Locating a target maximum atomic spin moment within a set of crystals that contain tellurium

We sought which of 13 crystals that contain tellurium has a maximum atomic spin moment of 2.690 μB, within 0.080 μB, calculating the maximum atomic spin moment one candidate at a time with PBE in SIESTA. Prior to these calculations, all structures were relaxed with PBEsol. The density of states near the Fermi level of each candidate is known from earlier calculations and is listed in the following table.

```json
[
  {"candidate": "MnCuTeSe (R3m)", "DOS within 0.2 eV of the Fermi level (states/eV per atom)": 0.248},
  {"candidate": "V3Te2Se (P-6m2)", "DOS within 0.2 eV of the Fermi level (states/eV per atom)": 0.911},
  {"candidate": "FeCuTeSe (R3m)", "DOS within 0.2 eV of the Fermi level (states/eV per atom)": 0.663},
  {"candidate": "Fe2TeC (Pmc2_1)", "DOS within 0.2 eV of the Fermi level (states/eV per atom)": 0.800},
  {"candidate": "TaCrTe4 (Cmmm)", "DOS within 0.2 eV of the Fermi level (states/eV per atom)": 0.533},
  {"candidate": "CrCdTeSe (R3m)", "DOS within 0.2 eV of the Fermi level (states/eV per atom)": 0.491},
  {"candidate": "VPtTe4 (P2/m)", "DOS within 0.2 eV of the Fermi level (states/eV per atom)": 0.596},
  {"candidate": "MnFeTe2 (P-3m1)", "DOS within 0.2 eV of the Fermi level (states/eV per atom)": 0.487},
  {"candidate": "MnCrTe2 (P-3m1)", "DOS within 0.2 eV of the Fermi level (states/eV per atom)": 0.600},
  {"candidate": "CrFeTe2 (P-3m1)", "DOS within 0.2 eV of the Fermi level (states/eV per atom)": 0.491},
  {"candidate": "CrPtTe4 (P-3m1)", "DOS within 0.2 eV of the Fermi level (states/eV per atom)": 0.293},
  {"candidate": "Cr3Te2Se (P-6m2)", "DOS within 0.2 eV of the Fermi level (states/eV per atom)": 0.364},
  {"candidate": "CdFeTeSe (R3m)", "DOS within 0.2 eV of the Fermi level (states/eV per atom)": 1.162}
]
```

For crystals that contain tellurium, earlier results indicate that the maximum atomic spin moment is mostly smaller where the density of states near the Fermi level is higher. We use this to guide the choice. A first calculation for V3Te2Se gives 2.227 μB. As the result is too low, Fe2TeC was taken next because of its lower density of states near the Fermi level, 0.800 states/eV per atom, and it gives 0.691 μB. For Fe2TeC, the result moved away from the target rather than toward it, indicating that more than the density of states near the Fermi level is at play. Being too low, this led us to a candidate with a lower density of states near the Fermi level, namely MnCuTeSe (0.248 states/eV per atom), for which the calculation gives 3.920 μB. A linear estimate from the last two results places the target near a density of states near the Fermi level of 0.458 states/eV per atom. The closest remaining candidate is MnFeTe2, with 0.487 states/eV per atom. It gives 3.500 μB. The value lies above the target, and the next candidate, FeCuTeSe, has a higher density of states near the Fermi level of 0.663 states/eV per atom. It yields 2.692 μB. The search therefore ends with this crystal, which is the one that was sought.